Here the aim is to adjust the pressure until the density of Ag4TeSe (Pc) comes within 0.010 g/cm³ of 8.072 g/cm³. Each run is a calculation with PET-OMat-S in UPET. It should be kept in mind that runs are possible at 0, 0.5, 1 and 1.5 GPa and at no other settings.

We begin at 0 GPa and obtain 7.903 g/cm³.

Our result is too low, and we use what is known to decide the next step. As pressure raises the density, the appropriate setting is 0.5 GPa. With it we obtain 7.995 g/cm³.

The last two runs define a straight line, which crosses the target at approximately 0.92 GPa. At the nearest available setting, 1 GPa, we obtain 8.075 g/cm³.

This is within the tolerance of the target, so the search ends here after three runs.